The aim is to find the biaxial strain in the (0001) plane at which Si3Ge2 (R3m) has a volume per atom of 22.5 Å³ to within 0.1 Å³, using GFN1-xTB in tblite 0.8.0. Calculations can only be run at the following settings: -2.4, -1.2, 0, +1.2 and +2.4 %.

We started at 0 %, which gives 22.8 Å³. The value so far is too high. Since stretching a crystal usually gives it more volume, the next run uses -1.2 %, which gives 22.5 Å³. That is within the tolerance of the target, so the search stops here.